**Finding the share of Al replaced by Zn at which NbAl6W (P4/mmm) attains a chosen lattice parameter a**

The aim here is to find at which share of Al replaced by Zn the lattice parameter a of NbAl6W (P4/mmm) comes to 3.8197 Å, within 0.0007 Å. I answer this with r2SCAN calculations in the unnamed plane-wave code. Calculations can be carried out only at the following settings: 0, 2.08, 4.17 and 8.33 %.

I started the search at 2.08 %, which gave 3.8166 Å.
With the result below the target and no direction yet known, I tried 4.17 % next, which gave 3.8136 Å.
Since the result moved away from the target, I turned to the other side and calculated at 0 %, finding 3.8199 Å.
With this value inside the tolerance, I stopped the search after three runs in total.